Which of 8 crystals that contain copper has a longitudinal speed of sound of 3.5 km/s, within 0.1 km/s? We calculate the longitudinal speed of sound for one candidate at a time with PET-OMat-S in UPET 0.3.1.

The mean nearest-neighbour distance of every candidate is known from earlier calculations. The table lists them.

| candidate | structure | mean nearest-neighbour distance (Å) |
|---|---|---|
| AlCuAg | I4mm | 2.616 |
| CuAuSn8 | C222 | 2.815 |
| Al3CuRu2 | P4/mmm | 2.565 |
| Al4CuRh5 | P4/mmm | 2.562 |
| HfVCu2O4 | P4/mmm | 2.182 |
| Ga2Cu3Ag | P3m1 | 2.619 |
| Cu2C | antifluorite | 2.153 |
| Al2Cu5Ag | R-3m | 2.512 |

In crystals that contain copper, a larger mean nearest-neighbour distance tends to come with a lower longitudinal speed of sound. Earlier results show this, and it steers the next pick.

The first candidate is Al3CuRu2. Its longitudinal speed of sound comes out as 6.3 km/s. The value is too high. Next comes CuAuSn8, whose mean nearest-neighbour distance is larger, at 2.815 Å. It gives 2.8 km/s. Since the value is too low, the next candidate has a smaller mean nearest-neighbour distance. That is Ga2Cu3Ag, with 2.619 Å. Its result is 3.9 km/s. The search stopped after three runs without a match. The guiding rule and the results place the wanted mean nearest-neighbour distance between 2.619 Å and 2.815 Å. No untried crystal lies in this interval. The closest value, 3.9 km/s, belonged to Ga2Cu3Ag.